Among 11 point defects in crystals that contain scandium, we look for a defect formation energy of 4.186 eV within 0.400 eV, computing each candidate with PBEsol in VASP 6.6.1. We take the outward shift of the neighbours of each candidate from earlier calculations and collect it in the table below.

| candidate | crystal structure | defect | mean outward shift of neighbours (Å) |
|---|---|---|---|
| ScInN2 | P4/mmm | N-on-In antisite, cell of 32 atoms | −0.01 |
| ScAlIn2O6 | R3 | In vacancy (site 1 of 2), cell of 39 atoms | 0.19 |
| ScGaIn2O6 | R3 | In-on-Ga antisite, cell of 40 atoms | 0.12 |
| ScAl2InO6 | R3 | Al vacancy (site 1 of 2), cell of 39 atoms | 0.22 |
| YSc4GaN6 | P2/m | N vacancy (site 1 of 4), cell of 23 atoms | 0.07 |
| CaScPt4 | F-43m | Pt-on-Sc antisite, cell of 24 atoms | −0.02 |
| Y3Sc2GaN6 | P3m1 | Sc-on-Y antisite (site 3 of 3), cell of 36 atoms | −0.07 |
| Sc3In2N5 | R-3m | Sc vacancy (site 1 of 2), cell of 29 atoms | 0.14 |
| ScAl2In3N6 | Cm | In-on-Al antisite (site 2 of 2), cell of 36 atoms | 0.21 |
| YScTa2O8 | P2 | Sc-on-Ta antisite (site 2 of 2), cell of 24 atoms | 0.09 |
| Y2Sc2AlN5 | R-3m | Sc-on-Y antisite, cell of 30 atoms | −0.08 |

Earlier results for point defects in crystals that contain scandium show that those with a larger outward shift of the neighbours mostly have a higher defect formation energy. This guides the choice of the next candidate.

We start with the Sc-on-Y antisite in Y3Sc2GaN6. The calculation gives −0.370 eV. Since the result is too low, we go to a larger outward shift of the neighbours: the N vacancy in YSc4GaN6, at 0.07 Å, gives 2.565 eV. The last two results define a line that meets the target at an outward shift of the neighbours of roughly 0.15 Å. We choose the Sc vacancy in Sc3In2N5, with 0.14 Å, and get 9.141 eV. A straight line through the two latest results points to an outward shift of the neighbours near 0.09 Å. Of the candidates left, the Sc-on-Ta antisite in YScTa2O8 (0.09 Å) fits best. It gives 4.174 eV. We accept the Sc-on-Ta antisite in YScTa2O8, which gives 4.174 eV and thus meets the target after four runs.